Finding the right biaxial strain in the (111) plane for a chosen band gap in LiZnN (half-Heusler)

The task is to find the biaxial strain in the (111) plane at which LiZnN (half-Heusler) has a band gap of 0.61 eV, within 0.02 eV, using WC calculations in ABINIT 10.8.3. These values rest on structures that had already been relaxed with a different method, PBEsol. Not every setting is open to calculation. Runs can be carried out at -1.5, 0, +1.5 and +3 % only.

To begin with, a calculation at 0 % yields 0.68 eV. Too high, then. To learn which way the value moves, a second calculation at −1.5 % follows, and it yields 0.74 eV. By a linear estimate from the last two runs, the target lies near +1.8 %. The run at +1.5 %, the nearest setting available, gives 0.56 eV. Neither 0 % nor +1.5 % lands within the tolerance, although these neighbouring settings give results on either side of 0.61 eV. The nearer one is +1.5 %, with 0.56 eV. Interpolating in a straight line, the target would be reached at about +0.9 %.